Calculations with PBE, performed in the unnamed code, are used to locate the strain along [001] under uniaxial stress at which AlGa3As2P2 (Cm) has a mean nearest-neighbour distance of 2.4066 Å, within 0.0008 Å. Calculations are available only at the following settings: -1.5, -0.75, 0, +0.75 and +1.5 %.

At 0 %, the starting point, the calculation returns 2.4110 Å. It is well established that stretching a crystal usually moves its atoms apart. As the current result was too high, the setting -1.5 % was the sensible next choice, and it returned 2.4025 Å. Drawing a straight line through the last two points places the target near -0.78 %. The run is made at -0.75 %, the nearest possible setting, and returns 2.4072 Å. The value is acceptably close to 2.4066 Å, and no further runs are required.